This section looks for one among 12 films with (111) faces with an ionisation energy of 6.440 eV, within 0.200 eV. Candidates are calculated one at a time with PBE in ABINIT. The table below lists the band gap of each candidate. These values come from earlier calculations.

```
candidate      crystal structure                     film  band gap (eV)
CsRbS(111)                     –   9 Å, Cs at the surface            1.5
PbF2(111)               fluorite                    6.9 Å            4.5
Rb2SnBr6(111)              Fm-3m                   19.1 Å            1.4
SrF2(111)                      –   10 Å, F at the surface            6.3
Si(111)                  diamond          9.4 Å, H-capped            1.1
Cs2SnCl6(111)              Fm-3m                   18.6 Å            2.7
Rb2S(111)                      –   9 Å, Rb at the surface            1.7
Sr3H2F4(111)                   –   10 Å, H at the surface            4.4
Sr3Cl2F4(111)                  –  10 Å, Cl at the surface            5.4
RbKS(111)                      –    9 Å, K at the surface            1.9
RbNaS(111)                     –   9 Å, Na at the surface            1.6
SrH2(111)               fluorite                   13.5 Å            1.4
```

Among films with (111) faces, the band gap and the ionisation energy mostly rise together. So a larger band gap points to a higher ionisation energy. This guides the next choice.

1. The first calculation is for RbNaS(111). Its ionisation energy is 4.138 eV.
2. This lies below the target. A crystal with a larger band gap is tried next: PbF2(111), at 4.5 eV. The result is 6.635 eV.

That matches the target. No further crystal needs to be checked.